Target: a density of 7.74 g/cm³ within 0.01 g/cm³ for LaTaO4 (Cmc2_1). Variable: biaxial strain in the (001) plane. Calculations: PBE, SIESTA. Runs can be made only at -3.6, -2.4, -1.2 and 0 %.

Starting at 0 %: 7.57 g/cm³. The value so far is too low. Since stretching a crystal usually lowers its density, the next setting is -1.2 %, on the side this indicates. It gives 7.66 g/cm³. The linear estimate is about -2.3 %, and the nearest setting available is -2.4 %. It gives 7.74 g/cm³. The target is 7.74 g/cm³, and this result is within the tolerance. Total: three runs.

Table of runs, in the order performed:

```
strain (%)  density (g/cm³)
0                      7.57
-1.2                   7.66
-2.4                   7.74
```